Out of 12 crystals that contain ruthenium we seek one whose density is 7.15 g/cm³ to within 0.20 g/cm³, computing the density for one candidate at a time with PET-OMat-S in UPET 0.3.1.

For every candidate, the mean atomic mass is known in advance:

| candidate | structure | mean atomic mass (u) |
|---|---|---|
| Ru2SiGe | P2_1/m | 75.7 |
| AgRu | CsCl type | 104.5 |
| PdRuSiGe | P2_1 | 77.1 |
| Ta3Nb4Ru7 | P4mm | 115.9 |
| Al5Ni2Ru3 | P2/m | 55.6 |
| Hf3Ru3BiAs2 | P3 | 133.1 |
| RuW | Pmma | 142.5 |
| TaRuC2 | P4/mmm | 76.5 |
| CuAg2Ru | P3m1 | 95.1 |
| Al4NiPtRu2 | R-3m | 70.5 |
| NiPtRu2 | P3m1 | 114.0 |
| Ni3Ru5 | Pmm2 | 85.2 |

In earlier results for crystals that contain ruthenium, those with a higher mean atomic mass mostly also had a higher density. This trend is used to decide which candidate to try next.

Candidate 1 is CuAg2Ru, giving 10.36 g/cm³. The result lies above the target, which points to a lower mean atomic mass. The next candidate is Al4NiPtRu2, with 70.5 u, and it gives 8.77 g/cm³. Since the value is too high, the next crystal should have a lower mean atomic mass. The choice is Al5Ni2Ru3, at 55.6 u, and it yields 7.10 g/cm³. With this the search is complete. This crystal meets the target of 7.15 g/cm³ within the tolerance.